Selection from crystals that contain tantalum by bulk modulus

Using PET-OMat-S in UPET 0.3.1, we calculate the bulk modulus of 12 crystals that contain tantalum in sequence until one reaches 194.23 GPa within 6.00 GPa.

Below, each candidate is given with its mean nearest-neighbour distance from prior calculations.

| candidate | structure | mean nearest-neighbour distance (Å) |
|---|---|---|
| Ta3WN4 | P2/m | 2.227 |
| TaNbMo2C2 | P3m1 | 2.147 |
| Ta3Nb3Sb2 | R-3 | 2.735 |
| Ta3NbW2C6 | P-62m | 2.235 |
| TaNbGe2BiSb | Imm2 | 2.799 |
| TaIrRuGe | P4mm | 2.642 |
| TiTaAlMo | F-43m | 2.778 |
| HfTa6NbSi8 | Amm2 | 2.665 |
| TaSbO5 | Pm | 1.937 |
| TaNb4W2Mo3 | Amm2 | 2.754 |
| Ta2AsP | Pc | 2.559 |
| TaNb5C2N4 | Cm | 2.115 |

Among crystals that contain tantalum, previous calculations indicate that those with a larger mean nearest-neighbour distance tend to have a lower bulk modulus. The search uses this trend. Starting with TaNb5C2N4, we obtain a bulk modulus of 279.03 GPa. Too high: the next candidate needs a larger mean nearest-neighbour distance. Ta2AsP, at 2.559 Å, yields 190.50 GPa. No further candidates need to be examined, since this crystal meets the tolerance.